Here we look for a crystal with a maximum zone-centre phonon frequency without LO shift of 266.6 cm⁻¹, within 20.0 cm⁻¹, among 13 crystals of three elements. One candidate at a time is calculated with r2SCAN using VASP 6.6.1. To guide the choice, the table below gives the known mean atomic mass for every candidate.

| candidate | structure | mean atomic mass (u) |
|---|---|---|
| AlAgSe2 | I-42d | 73 |
| GaMoO4 | Cmmm | 38 |
| SrBrCl | Cmmm | 68 |
| Ca3PbO | Pm-3m | 69 |
| PtSnS4 | P2/m | 74 |
| BaPbO3 | Imma | 79 |
| AlBP2 | R3m | 25 |
| AlInO3 | R3c | 38 |
| Cu4Br3Cl | Pm-3m | 66 |
| ScPdSb | half-Heusler | 91 |
| Sc2H2C | I-4m2 | 21 |
| Ba6GeO8 | Fm-3m | 68 |
| Cd4TeS3 | P-43m | 84 |

What do earlier results for crystals of three elements tell us? Mostly, a higher mean atomic mass goes together with a lower maximum zone-centre phonon frequency without LO shift, and we will let this guide the choice.

The first candidate is BaPbO3, and its maximum zone-centre phonon frequency without LO shift comes out as 613.9 cm⁻¹.

Because the result is too high, we choose ScPdSb, whose mean atomic mass of 91 u is higher. Its result is 215.7 cm⁻¹.

A straight line through the last two results puts the target at a mean atomic mass of about 89 u. Among the crystals left, Cd4TeS3 comes nearest (84 u), and it gives 264.7 cm⁻¹.

This crystal matches the target, which ends the search after three runs.